The question is which of 11 crystals of space group P6_3/mmc reaches a density of 12.8 g/cm³, within 0.2 g/cm³. Each candidate is calculated in turn, with PBE+D3(BJ) in VASP. The mean atomic mass is already known for each candidate:

```
candidate  mean atomic mass (u)
Ag3Au                    130.15
CuO                       39.77
VSbSe4                    81.43
MoS2                      53.36
PtS2                      86.40
BiSe2                    122.31
W3MoSe8                  106.60
VSbS4                     50.16
ZrS2                      51.78
VSbTe4                   113.85
CdSe                      95.69
```

Guide for the search: in earlier results for crystals of space group P6_3/mmc, the density is mostly higher where the mean atomic mass is higher.

1. Run 1 is for VSbSe4. It gives 6.1 g/cm³.
2. Too low. So the next candidate has a higher mean atomic mass. This is Ag3Au, at 130.15 u. Result: 12.7 g/cm³.

It meets the target of 12.8 g/cm³ within the tolerance. The search stops after two runs.